### The longitudinal speed of sound across crystals that contain scandium: a search for a set value

The aim is to identify, among 16 crystals that contain scandium, a crystal whose longitudinal speed of sound is 7.109 km/s within 0.200 km/s. Candidates are calculated sequentially with PET-MAD-S 1.6, using UPET 0.3.1. Known values of the mean atomic mass are available for all candidates and are given in the following table.

| candidate | structure | mean atomic mass (u) |
|---|---|---|
| Sc5AlN6 | P31m | 28 |
| YScN2 | C2/m | 40 |
| ScHfV2W2 | Imm2 | 116 |
| Sc2GaN3 | P3m1 | 34 |
| Y2Sc2InN5 | I4/mmm | 45 |
| ScTi2N3 | Immm | 30 |
| NaScAg2As2 | P-62m | 72 |
| Y2ScInN4 | I-4m2 | 49 |
| ScIn5N6 | P31m | 59 |
| Sc3GaIn2N6 | P2/m | 43 |
| YMgScOs | F-43m | 87 |
| YScInN3 | Imm2 | 48 |
| Sc4ZnCdSe8 | C2 | 71 |
| Sc4Cu4Se7S | Imm2 | 64 |
| Sc4AlN5 | I4/m | 28 |
| Sc2InN3 | P4/mmm | 41 |

Among crystals that contain scandium, a higher mean atomic mass has in earlier results mostly gone with a lower longitudinal speed of sound, and the choice is made accordingly. The search begins with Sc4Cu4Se7S, which gives 4.197 km/s. This is below the target, so a crystal with a lower mean atomic mass is taken next: Sc5AlN6, with a mean atomic mass of 28 u. It gives 8.328 km/s. A straight line through the last two results places the target at a mean atomic mass of about 39 u. Of the remaining candidates, YScN2 comes closest, at 40 u, and gives 8.090 km/s. This is above the target, so a crystal with a higher mean atomic mass is taken next: Y2ScInN4, with a mean atomic mass of 49 u. It gives 7.295 km/s. This meets the target within the tolerance, and the crystal sought is thus identified.